At which biaxial strain in the (0001) plane does the in-plane stress of MgZnSn2O6 (R3) reach 3.38 GPa, within 0.80 GPa? Calculations with PBE+D3(BJ) in CP2K 2026.2 answer this. Values are available at -2.4, -1.2, +1.2 and +2.4 %. Other settings have no entries.

Run 1 is at +2.4 %. The result is 7.40 GPa. So far the result is too high. We know that more stretching needs more tensile stress. This points to -1.2 %, which gives -4.25 GPa. The last two runs give a linear estimate of about +1.2 %. The next run is at +1.2 %, the nearest available setting. It gives 3.77 GPa. This is within the tolerance. The search ends here.

All runs from this search are listed below in the order they were made.

```
strain (%),in-plane stress (GPa)
2.4,7.40
-1.2,-4.25
1.2,3.77
```